Calculations with r2SCAN+D3(BJ), performed with VASP 6.6.1, are used to establish at which biaxial strain in the (100) plane the minimum direct gap of Mg6ZnO7 (C2/m) comes to 4.97 eV within 0.01 eV. All calculations were performed on structures that had been relaxed with PBEsol beforehand. The settings open to calculation are restricted to -1, -0.5, 0, +0.5 and +1 %.

The starting point is 0 %, for which 4.87 eV is found. This falls short of the target, but one run alone does not reveal how the value responds to the setting. A second run at +0.5 % gives 4.81 eV. A linear estimate from the last two runs places the target at about -0.83 %. The run is therefore made at -1 %, the nearest available setting, and yields 4.97 eV. The deviation from the target of 4.97 eV is within the tolerance, so the search stops here, after three runs in all.